The search looks among 11 crystals of space group P3m1 that contain selenium for one with a formation energy of -0.469 eV/atom, within 0.050 eV/atom. Each candidate is calculated in turn with PET-MAD-S 1.6 in UPET 0.3.1.

The mean atomic mass is already available for each candidate. It is shown in the table.

```
candidate   mean atomic mass (u)
MgHg2Te2Se                 126.6
Zn2TeSe                     84.3
Cu6SeS5                     51.7
Mg4Se3S                     45.8
Zn4SeS3                     54.6
Hg2TeSe                    151.9
LiScSeS                     40.7
ZnPbSeS                     95.9
ZnCd3Se4                    89.8
Hg6SeS5                    120.2
MgCu3Se2S2                  54.6
```

In crystals of space group P3m1 that contain selenium, the mean atomic mass and the formation energy mostly rise together, as earlier results show. Those with a higher mean atomic mass thus tend to have a higher formation energy. This guided the search. The first calculation, for LiScSeS, gives -1.749 eV/atom. The result is below the target. So the next candidate has a higher mean atomic mass: MgHg2Te2Se, at 126.6 u. It gives -0.536 eV/atom. This is too low. A crystal with a higher mean atomic mass is next. This is Hg2TeSe, with a mean atomic mass of 151.9 u. It gives -0.219 eV/atom. Of the values computed in three runs, the one for MgHg2Te2Se (-0.536 eV/atom) came closest. By those results and the search rule, the wanted crystal should have a mean atomic mass between 126.6 u and 151.9 u. No untried candidate falls there, so the search ends without a result.